## Going through films with (001) faces to hit a chosen ionisation energy

The question is which of 13 films with (001) faces reaches an ionisation energy of 4.70 eV, give or take 0.10 eV. Each candidate gets its own HSE06@PBE calculation in GPAW. The atomic positions and cells were relaxed with PBE first. Here is the band gap of each candidate, from earlier calculations:

| candidate | crystal structure | film | band gap (eV) |
|---|---|---|---|
| PbS(001) | rock salt | 18.1 Å | 1.56 |
| Na3HF2(001) | C2/m | 19.0 Å | 4.73 |
| PbF2(001) | Pnma | 15.7 Å | 5.65 |
| AlGaO3(001) | C2/m | 5.6 Å | 3.34 |
| WPbO4(001) | I4_1/a | 6.1 Å | 4.93 |
| BaWO4(001) | I4_1/a | 12.9 Å | 6.27 |
| YN(001) | rock salt | 7.4 Å | 1.48 |
| SnSe2(001) | Fd-3m | 5.5 Å | 1.39 |
| ZnSnO3(001) | C2/m | 6.0 Å | 3.29 |
| Hf2S3O(001) | P2_1 | 6.6 Å | 2.67 |
| SiO2(001) | rutile | 6.7 Å | 4.29 |
| Si2Ge(001) | C2/c | 16.2 Å, H-capped | 1.17 |
| CsGaS2(001) | C2/c | 16.6 Å | 3.69 |

Here's a helpful pattern: among films with (001) faces, the band gap and the ionisation energy tend to rise together. A larger band gap mostly means a higher ionisation energy. Our first calculation is for ZnSnO3(001), and it gives 8.91 eV. Too high. Next is SnSe2(001), whose band gap is smaller at 1.39 eV, and it gives 6.12 eV. The value being too high, the search turns to Si2Ge(001), which has a smaller band gap (1.17 eV). Its calculated value is 4.73 eV. This crystal fits, and the search ends after three runs.